## Finding the thickness of a film with (10-10) faces that gives Sr2MgH6 (P-3m1) a target ionisation energy

The aim of this search is to find the thickness of a film with (10-10) faces at which the ionisation energy of Sr2MgH6 (P-3m1) reaches 2.817 eV, within 0.005 eV. Each run is a PBEsol calculation in GPAW. Only the settings 4.7, 9.4, 14.1 and 18.7 Å can be computed.

Starting at 14.1 Å, the calculation returns 2.801 eV.

The value is too low. Since one run alone does not tell which direction raises it, a second run follows at 9.4 Å, giving 2.792 eV.

The result moved away from the target. The search therefore turns to the other side, at 18.7 Å, which gives 2.814 eV.

At 18.7 Å the value is 2.814 eV, which is within the tolerance. The search is complete after three runs.